**Matching a required band gap within crystals that contain indium**

This memo covers a search through 14 crystals that contain indium for a band gap of 0.5 eV, with a tolerance of 0.1 eV. I run mBJ calculations in VASP 6.6.1 on one candidate at a time. Structural relaxation was done separately, with r2SCAN, before the calculations reported here. The table below gives the known mean atomic mass of each candidate.

| candidate | mean atomic mass (u) |
|---|---|
| LaSc4InN6 (C2/m) | 43.13 |
| Ga3InSb4 (P-43m) | 101.38 |
| Al2GaIn5Se8 (C2) | 83.10 |
| Y2In3BN6 (Cm) | 51.43 |
| GaIn4As5 (I-4) | 90.36 |
| YInCd2O5 (P6_3/mmc) | 56.50 |
| InHO2 (Pmn2_1) | 36.96 |
| Ga2InAs3 (P3m1) | 79.84 |
| Ga2InAs3 (Pm) | 79.84 |
| YSc4In3N8 (Pm) | 45.33 |
| ZnAlInTe2S2 (C2) | 75.21 |
| V2GaInO8 (P-1) | 34.53 |
| LuInO3 (R-3) | 67.56 |
| Y3Sc2In3N8 (Cm) | 50.82 |

Earlier results for crystals that contain indium show that those with a higher mean atomic mass mostly have a smaller band gap. This relation guides the choice among the candidates. I began with YInCd2O5. Its band gap comes out as 2.7 eV. That is too high, so the next candidate should have a higher mean atomic mass. I chose GaIn4As5, whose mean atomic mass is 90.36 u. It gives 0.7 eV. Linear estimate from the last two results: a mean atomic mass of about 93.75 u. Nearest remaining candidate: Ga3InSb4, with 101.38 u. Result: 0.5 eV. That matches the target of 0.5 eV, and the search ends after three runs.